**Which biaxial strain in the plane normal to [111] gives Pd (fcc) the wanted pressure**

Using the unnamed code with r2SCAN, we vary the biaxial strain in the plane normal to [111] for Pd (fcc) until its pressure comes to −2.8 GPa, within 0.2 GPa. The available runs cover +0.42, +0.83, +1.25, +1.67, +2.08 and +2.5 % and no other settings.

Starting from +2.5 %, the calculation returns −4.0 GPa. The value so far is too low. Since stretching a crystal lowers the pressure in it, the next run moves to +1.25 %. It gives −2.2 GPa. From the last two runs, a linear estimate gives +1.67 %. At +1.67 %, the closest available setting, the result is −2.8 GPa. With this, the target is met and the search is complete.